Question: at what biaxial strain in the (001) plane is the in-plane stress of Ni4SiGe3 (Pm) equal to −2.4 GPa, within 0.4 GPa? Method: PET-OMAD-S calculations with UPET. Only the settings -2, -1, +1 and +2 % are available for runs.

At +1 %, the first result is 2.2 GPa. The value is too high. Since more stretching needs more tensile stress, the next setting to try is −2 %, which gives −4.6 GPa. From the last two runs, a linear estimate puts the target at about −1.0 %. At −1 %, the nearest available setting, the result is −2.3 GPa. That is close enough to the target of −2.4 GPa, and we are done after three runs.